Which strain along [010] under uniaxial stress gives Al8AsP7 (Pmm2) a minimum direct gap of 1.40 eV, within 0.01 eV? Runs with PBE in GPAW settle the question. Calculations are available only at the following settings: -1, 0, +1 and +2 %.

The search begins at 0 %, with a result of 1.52 eV.

Since the value is too high and its trend unknown, a second run is made at -1 %. It yields 1.54 eV.

The value moved away from the target, so the next setting is +1 %, on the opposite side. It yields 1.47 eV.

The change was in the right direction but too small. Going on to +2 % gives 1.41 eV.

This is within the tolerance, which ends the search after four runs.